The question is at which share of Al replaced by In the lattice parameter a of AlNi (CsCl type) reaches 4.0468 Å, within 0.0200 Å. We answer it with PBEsol calculations in Quantum ESPRESSO 7.5. Runs exist for 0, 33.3, 66.7 and 100 %. Those are the only settings we can pick from.

Our first setting is 100 %, and it gives 4.3842 Å. So the opening run was at the edge of the range, and it gave too high a value. There is no room to go further out, which means every remaining candidate is on one side. We take 33.3 % next and get 4.1309 Å. A linear estimate from the last two points puts the target near 11 %. So we go to 0 %, the closest available setting, and get 4.0513 Å. So the result falls within the tolerance, and the search is finished after three runs.